The aim is to find, among 13 crystals of three elements, one with a maximum zone-centre phonon frequency without LO shift of 362 cm⁻¹, within 20 cm⁻¹. Candidates are calculated one by one with PET-OMAD-S in UPET. Previously calculated volume per atom for each candidate:

```
candidate  structure  volume per atom (Å³)
YHfN2           R-3m                12.568
AlIn4Sb5       I-4m2                33.421
VMo3N4         P-6m2                 9.505
SrHfPt2         Amm2                21.470
Sc4AlN5         C2/m                10.603
Tl2SnSe3         P-1                29.295
ZrInNi2      Heusler                15.121
Ca5Br8Cl2       P4/n                26.523
ScAl6Cu6        Immm                13.735
Li2MgIn      Heusler                18.294
KCuP        P6_3/mmc                22.042
In6AsP5           Cm                25.863
TaWMo2       Heusler                15.874
```

Trend from earlier results, limited to crystals of three elements: larger volume per atom, mostly lower maximum zone-centre phonon frequency without LO shift. Candidates are picked accordingly.

Starting with VMo3N4 gives a maximum zone-centre phonon frequency without LO shift of 600 cm⁻¹.

The value is above the target, so SrHfPt2 comes next. Its volume per atom, 21.470 Å³, is larger, and its result is 177 cm⁻¹.

Joining the last two results by a straight line, the target corresponds to a volume per atom near 16.237 Å³. Next is TaWMo2, at 15.874 Å³, giving 232 cm⁻¹.

Since the value is below the target, a candidate with a smaller volume per atom follows: Sc4AlN5, at 10.603 Å³. Result: 663 cm⁻¹.

From the last two points, a linear estimate points to a volume per atom of roughly 14.284 Å³. ScAl6Cu6, with 13.735 Å³, is the nearest candidate left. Its result is 357 cm⁻¹.

It matches the target of 362 cm⁻¹. Search complete after five runs.